The minimum direct gap across crystals of space group Cm and the search for a desired value

The question is which of 11 crystals of space group Cm has a minimum direct gap of 1.8 eV, to within 0.1 eV. The minimum direct gap is calculated for one candidate at a time with GPAW at the PBEsol level. The calculations start from structures that had been relaxed with PBE.

The mean atomic mass is already known for every candidate and is listed in the following table.

```
candidate    mean atomic mass (u)
LuGa3O6                        48
Ga7InAs3P5                     61
CdSiGe2S5                      50
ScAlInN3                       38
Zn3Te2S                        81
Si3Ge2C5                       29
Al2GaInSe6                     71
Al3Ga2Sb5                      83
Al2Ga3InAs6                    69
YAl2In3N6                      48
Al2Ga2As3P                     56
```

In earlier results for crystals of space group Cm, the mean atomic masses and minimum direct gaps have mostly moved in opposite directions, a higher mean atomic mass usually meaning a smaller minimum direct gap. The selection follows this pattern.

First in line is YAl2In3N6, with a calculated minimum direct gap of 0.9 eV. To raise the result, a candidate with a lower mean atomic mass is needed, and Si3Ge2C5 (29 u) is calculated next, giving 2.0 eV. A linear estimate places the target at a mean atomic mass of about 32 u, and the remaining candidate nearest to it is ScAlInN3, whose mean atomic mass is 38 u. Its result is 1.8 eV. The target of 1.8 eV is matched to within the tolerance, and the search among the crystals stops here.